### Identifying a crystal with a specified minimum direct gap among crystals of space group P-4m2

We sought the crystal among 9 crystals of space group P-4m2 whose minimum direct gap is 0.809 eV, within 0.200 eV. The minimum direct gap was calculated for one candidate at a time with GLLB-SC in GPAW. The crystal structures had been relaxed beforehand with a different method, PBEsol.

The following table lists the mean atomic mass, which is known for every candidate.

| candidate | mean atomic mass (u) |
|---|---|
| ZrHfS4 | 66.3 |
| Hf3TiO8 | 59.3 |
| SiGe3 | 61.5 |
| TaAlO4 | 45.3 |
| AlBAs2 | 46.9 |
| AlIn3As4 | 83.9 |
| Ga3AlAs4 | 67.0 |
| AlIn3Sb4 | 107.3 |
| ZrHfO4 | 55.6 |

Among crystals of space group P-4m2, a higher mean atomic mass mostly goes with a smaller minimum direct gap, according to earlier results. We use this to guide the search. For the first candidate, AlBAs2, the minimum direct gap came out as 1.145 eV. Since the value was above the target, we chose a crystal with a higher mean atomic mass. The choice was ZrHfO4, at 55.6 u, which gave 7.513 eV. The result for ZrHfO4 moved away from the target, against the rule of thumb. So the mean atomic mass is not all that counts. Since the value was above the target, we chose a crystal with a higher mean atomic mass. The choice was AlIn3Sb4, at 107.3 u, which gave 0.516 eV. With the result below the target, we turned to AlIn3As4, whose mean atomic mass of 83.9 u is lower. It yielded 0.703 eV. The target was reached with AlIn3As4, at 0.703 eV.